Calculations with r2SCAN in the unnamed plane-wave code are performed on one candidate at a time to find which of 12 crystals of three elements has an electronic permittivity of 2.057, within 0.200. The geometries used here had been obtained beforehand by relaxation with PBEsol. Values of the minimum direct gap are available from earlier calculations for all candidates and are collected in the table below.

| candidate | structure | minimum direct gap (eV) |
|---|---|---|
| Sc3GaN4 | C2/m | 1.71 |
| VCu3S4 | P-43m | 1.56 |
| Na2ClF | R-3m | 5.00 |
| MgZnO2 | P-4m2 | 2.51 |
| Sr2CaF6 | Immm | 7.82 |
| Ga6PN5 | P31m | 1.77 |
| Zr3TiO8 | I-42m | 3.99 |
| Ba2ClF3 | R3m | 6.66 |
| Mg3ZnO4 | Cmmm | 4.22 |
| Hf3Si3N8 | P-6 | 2.81 |
| Hf3TiO8 | I-42m | 3.98 |
| ScB2N3 | P3m1 | 1.69 |

Earlier results for crystals of three elements show that those with a larger minimum direct gap mostly have a lower electronic permittivity. This trend was used to guide the choice of candidates.

The search is begun with Zr3TiO8, giving 5.278. This result is too high, so a crystal with a larger minimum direct gap is taken next: Ba2ClF3, with a minimum direct gap of 6.66 eV. It gives 2.389. The result lies above the target. Accordingly, Sr2CaF6, whose minimum direct gap of 7.82 eV is larger, is calculated next and gives 2.183. The target of 2.057 is reached within the tolerance, and the search was completed after three runs with this crystal.